Our target is a lattice parameter c of 8.677 Å for Ba2NbBiO6 (P4/mmm), with a tolerance of 0.010 Å. The quantity to vary is the pressure. Calculations are done with MACE-MPA-0 in MACE 0.3.16. Only the settings 0, 2.5, 5, 7.5 and 10 GPa are available for the calculations.

The first run is at 2.5 GPa. It gives 8.603 Å. The value so far is too low. We know that pressure usually shortens the lattice parameters. This tells us which side to search. The next setting is 0 GPa, and it gives 8.670 Å. The value matches the target within the tolerance. The search is complete after two runs.